This section seeks the share of Ge replaced by Si that brings the maximum zone-centre vibration frequency of Ge (diamond) to 506 cm⁻¹, within 5 cm⁻¹. The calculations are done with PBE in VASP 6.6.1. Only the settings 0, 12.5, 50, 87.5 and 100 % were available for the runs.

At 87.5 %, the first run yields 490 cm⁻¹. This is too low, and a single run does not show which way to go, so a second run is made at 100 %. It gives 503 cm⁻¹. This is within the tolerance, so the search ends here.